# Tuning the density of Ba2ZrSnO6 (P4/mmm) by share of Ba replaced by Sr

The aim is to find the share of Ba replaced by Sr at which Ba2ZrSnO6 (P4/mmm) has a density of 6.53 g/cm³ to within 0.04 g/cm³. Each run is an r2SCAN calculation in the unnamed code. No settings other than 0, 25, 50, 75 and 100 % can be run.

The search begins at 100 %, with a result of 5.77 g/cm³. Since the first run, at the extreme setting, came out too low, the search can only move in one direction. 75 % comes next and gives 6.00 g/cm³. The last two runs, joined by a straight line, point to about 17 %. At 25 %, the nearest setting available, the result is 6.44 g/cm³. The last step went the right way but not far enough. Going further, to 0 %, gives 6.65 g/cm³. No available setting reaches the target of 6.53 g/cm³ within the tolerance. The target lies between the results at the neighbouring settings 0 % and 25 %, but neither is close enough. The closest is 25 %, with 6.44 g/cm³. A straight line between the two results reaches 6.53 g/cm³ at about 14 %.